# Finding the thickness of a film with (11-20) faces that gives NiCuRu2 (R-3m) a chosen mean nearest-neighbour distance

We want the thickness of a film with (11-20) faces that brings the mean nearest-neighbour distance of NiCuRu2 (R-3m) to 2.509 Å, to within 0.002 Å. Calculations with PBE in SIESTA are used to find it. The workflow can run calculations only at 3.9, 5.2, 6.5 and 7.8 Å.

The first run, at 6.5 Å, gives 2.505 Å. Since the result is too low and a single point says nothing about the direction, we add a run at 3.9 Å, which gives 2.462 Å. The last step went the wrong way, so the next run is at 7.8 Å, on the other side. It gives 2.510 Å. Since this is close enough to 2.509 Å, within the tolerance, no further runs are needed. The search took three runs in total.